At what biaxial strain in the (0001) plane does the in-plane stress of NaNbO3 (R3m) reach -3.602 GPa, within 0.300 GPa? We answer this with SevenNet-0 calculations in SevenNet. Pick from -1.5, -0.75, +0.75 and +1.5 %. Those are the only settings we can run.

First run: at +0.75 %, we get 1.714 GPa.

With the value too high, we look to what we know: more stretching needs more tensile stress. This points to -0.75 %, which gives -1.754 GPa.

Using a straight line through the last two runs, we expect the target near -1.55 %. The closest setting is -1.5 %, and it gives -3.547 GPa.

This is close enough to the target of -3.602 GPa, and we stop after three runs.

The following table sums up the runs. Rows follow the order in which they were made.

| strain (%) | in-plane stress (GPa) |
|---|---|
| 0.75 | 1.714 |
| -0.75 | -1.754 |
| -1.5 | -3.547 |